**Finding the biaxial strain in the (0001) plane that gives Ba3BPO3 (P6_3/mmc) the wanted minimum direct gap**

We need the biaxial strain in the (0001) plane that brings the minimum direct gap of Ba3BPO3 (P6_3/mmc) to 1.97 eV, within 0.01 eV. Runs are made with r2SCAN in the unnamed code. Runs are possible at -1, 0, +1 and +2 % only.

Run 1 at -1 % gives 2.05 eV. Run one was made at an extreme setting and came out too high. That leaves settings on one side only. 0 % is next, with a result of 2.02 eV. The last two points, joined by a straight line, hit the target near +1.7 %. Next run: +2 %. Result: 1.93 eV. By a straight line through the last two results, the target lies at about +1.1 %. Closest setting: +1 %. It gives 1.97 eV. That meets the target of 1.97 eV within the tolerance. No further runs are needed.